This search covers 12 crystals that contain calcium. The target is an electronic permittivity of 4.63, within 0.10, calculated with PBEsol in VASP for one candidate at a time.

Values of minimum direct gap from prior calculations are available for all candidates:

```json
[
  {"candidate": "CaZn2SeS2 (P3m1)", "minimum direct gap (eV)": 1.6},
  {"candidate": "Ca2TaAlO6 (P4/mmm)", "minimum direct gap (eV)": 2.3},
  {"candidate": "CaBrCl (Cmmm)", "minimum direct gap (eV)": 4.7},
  {"candidate": "Ca2ZrO4 (I4/mmm)", "minimum direct gap (eV)": 3.3},
  {"candidate": "BaCaZrHfO6 (F-43m)", "minimum direct gap (eV)": 3.4},
  {"candidate": "Ca2MgO3 (P-3m1)", "minimum direct gap (eV)": 4.3},
  {"candidate": "CaGeN2 (I-42d)", "minimum direct gap (eV)": 2.8},
  {"candidate": "CaBr2 (Pnnm)", "minimum direct gap (eV)": 4.5},
  {"candidate": "SrCaTi2O6 (Fm-3m)", "minimum direct gap (eV)": 1.8},
  {"candidate": "Ca3SbCl3 (Pm-3m)", "minimum direct gap (eV)": 1.6},
  {"candidate": "CaSeO4 (F-43m)", "minimum direct gap (eV)": 2.6},
  {"candidate": "Ca2Nb2O7 (C2/m)", "minimum direct gap (eV)": 4.1}
]
```

The choice is guided by earlier results for crystals that contain calcium: in these, a larger minimum direct gap mostly accompanies a lower electronic permittivity.

The search begins with CaSeO4. Its electronic permittivity is calculated as 3.07. The value lies below the target. The next candidate has a smaller minimum direct gap: CaZn2SeS2, at 1.6 eV, which gives 5.72. By a linear estimate from the last two results, the target corresponds to a minimum direct gap of about 2.0 eV. The nearest remaining candidate is SrCaTi2O6, at 1.8 eV. It gives 6.34. With SrCaTi2O6, the value moved the wrong way, despite the guide. The minimum direct gap does not account for everything, and further candidates are calculated. As the value is above the target, Ca2TaAlO6 is tried next, having a larger minimum direct gap (2.3 eV). It yields 4.58. This matches the target of 4.63 within the tolerance, so the search is complete.